At which strain along [001] under uniaxial stress does the transverse strain of ScGaO3 (Pnma) come to 0.241 %, within 0.050 %? Calculations with PBE in Quantum ESPRESSO 7.5 answer this. For this exercise, the available settings are limited to -1.5, -0.75, +0.75 and +1.5 %.

The first run, at +0.75 %, gives -0.250 %.

So far the result is too low, and it is known that a crystal that is stretched in one direction usually shrinks across it. The search therefore continues with -0.75 % and obtains 0.256 %.

So the answer is -0.75 %, where the value is 0.256 %. It took two runs to reach 0.241 %.

For exactly 0.241 %, interpolation between the runs gives a setting of about -0.706 %.